The question is which of 9 crystals that contain zinc has an effective electron mass of 1.23 mₑ, within 0.01 mₑ. We calculate the effective electron mass for one candidate at a time, with PBEsol in Quantum ESPRESSO. The crystal structures had been relaxed with PBE before these calculations.

The following table gives, for each candidate, the band gap as found in earlier calculations.

```
candidate    structure  band gap (eV)
MgZn5Cd2S8        P3m1            1.5
MgZn2TeS2         Imm2            0.9
ZnPbTeSe          P3m1            0.6
SrMgZnN2          P2/c            1.0
Zn4HgS5            R3m            0.7
La2ZnO4           Cmce            2.2
Zn5Te3Se2          R3m            0.4
Zn5CdSe3S3        P3m1            1.0
Zn2Cd2Te3Se       Pmm2            0.5
```

Previous results for crystals that contain zinc suggest a rule we can use here: a larger band gap mostly comes with a larger effective electron mass. We pick candidates accordingly.

The first calculation, for MgZn2TeS2, gives 0.15 mₑ. We are below the target and go to a larger band gap: the calculation for MgZn5Cd2S8, with a band gap of 1.5 eV, yields 0.16 mₑ. The result is below the target. We therefore choose a candidate with a larger band gap, namely La2ZnO4 (2.2 eV), and obtain 1.23 mₑ. This value matches the target of 1.23 mₑ, so the crystal is the one sought, and we stop here.